Which of 11 films that contain chlorine has an electron affinity of 1.573 eV, within 0.100 eV? To answer this, the electron affinity of one candidate after another is calculated with PBE+D3(BJ) in GPAW. The calculations start from structures that had previously been relaxed with PBEsol.

For each candidate, the band gap has been computed before. The following table lists these values.

| candidate | crystal structure | film | band gap (eV) |
|---|---|---|---|
| Mg3H2Cl4(100) | – | 7 Å, Cl at the surface | 4.45 |
| RbKCl2(11-20) | R-3m | 11.3 Å | 4.32 |
| Cu2BrCl(010) | Pmc2_1 | 19.8 Å | 0.87 |
| Mg3H2Cl2F2(100) | – | 7 Å, F at the surface | 4.72 |
| Sb2PClO(100) | P4/nmm | 3.9 Å | 0.81 |
| K2BrCl(11-20) | R-3m | 6.8 Å | 3.86 |
| Mg3H2Br2Cl2(100) | – | 7 Å, Br at the surface | 4.15 |
| Cd2AsCl(11-20) | R3m | 6.6 Å | 1.32 |
| CsCl(110) | CsCl type | 5.7 Å | 4.41 |
| Li2HCl(10-10) | R-3m | 6.7 Å | 3.16 |
| Mg3H2I2Cl2(100) | – | 7 Å, I at the surface | 2.48 |

Earlier results for films that contain chlorine show that those with a larger band gap mostly have a smaller electron affinity. This trend guides the choice of the next candidate.

For Sb2PClO(100), the first candidate, the result is 3.858 eV. The value is above the target. The next candidate therefore has a larger band gap: K2BrCl(11-20), at 3.86 eV, gives 1.640 eV. Its result matches the target of 1.573 eV within the tolerance, so the search stops after two runs with this crystal.